Calculations with PET-MAD-S 1.6 in UPET 0.3.1 are carried out at several settings of biaxial strain in the (001) plane in order to determine where the density of WMo2TeO12 (Cm) reaches 5.24 g/cm³, within 0.01 g/cm³. Runs can be carried out at -1.5, -1, -0.5 and 0 % only.

An initial calculation at 0 % yields 5.20 g/cm³. With the value too low, the relation that stretching a crystal usually lowers its density determines the side on which to continue. The run at −0.5 % returns 5.24 g/cm³. This result is within the tolerance, and the search ends after two runs.